## Selecting crystals of three elements by their minimum direct gap

Among 10 crystals of three elements, we searched for one with a minimum direct gap of 2.33 eV to within 0.10 eV. Each candidate was calculated in turn with RPBE+D3 as implemented in VASP 6.6.1. All structures were first relaxed with PBE, a method other than the one used here. The table below gives the known mean atomic mass for each candidate.

| candidate | mean atomic mass (u) |
|---|---|
| BaCd2P2 (P-3m1) | 84.8 |
| Mg2CdO3 (Immm) | 34.8 |
| ZnGeO3 (R-3) | 37.2 |
| KAgBr2 (P4/mmm) | 76.7 |
| InAuS3 (C2/c) | 81.6 |
| Na2CO3 (P6_3/mmc) | 17.7 |
| Mg2ZnO3 (Immm) | 27.0 |
| Cs4Br3Cl (Cmmm) | 100.9 |
| Cd5Se2S3 (Cm) | 81.6 |
| BaCd2As2 (P-3m1) | 102.4 |

The search is guided by a trend seen in earlier results for crystals of three elements. In these, a higher mean atomic mass is mostly accompanied by a smaller minimum direct gap.

The first candidate was KAgBr2, with a minimum direct gap of 0.99 eV.

The value was too low. The next candidate, ZnGeO3, has a lower mean atomic mass of 37.2 u, and it gave 2.34 eV.

It is therefore the crystal that was looked for. The search required two runs.